Goal: find which of 14 crystals that contain lanthanum has a density of states near the Fermi level of 0.21 states/eV per atom, within 0.02 states/eV per atom. Candidates are calculated one at a time with r2SCAN in VASP 6.6.1. The structures used here had been relaxed with PBEsol.

The mean atomic mass of each candidate is already known:

| candidate | structure | mean atomic mass (u) |
|---|---|---|
| LaCuPS | P4/nmm | 66 |
| La2GaRuO6 | P4/mmm | 54 |
| La2MgNi2 | P4/mbm | 84 |
| LaInN2 | P4/mmm | 70 |
| LaTaZn2N4 | I-4m2 | 63 |
| LaSb | rock salt | 130 |
| LaVO3 | cubic perovskite | 48 |
| LaHg2 | P6/mmm | 180 |
| LaScIr4 | F-43m | 159 |
| LaPdSb2 | P4/nmm | 122 |
| La2VAlO6 | P4/mmm | 45 |
| LaFe2BiO6 | R32 | 56 |
| LaCoAsO | P4/nmm | 72 |
| La2AlFeSe6 | Fm-3m | 83 |

In earlier results for crystals that contain lanthanum, the density of states near the Fermi level is mostly higher where the mean atomic mass is higher. This is used to pick candidates.

We start with LaFe2BiO6. Its density of states near the Fermi level comes out as 0.34 states/eV per atom. The result is above the target, so the next candidate has a lower mean atomic mass. La2VAlO6, at 45 u, gives 0.20 states/eV per atom. That matches the target of 0.21 states/eV per atom, so this crystal is the one sought. The search ends after two runs.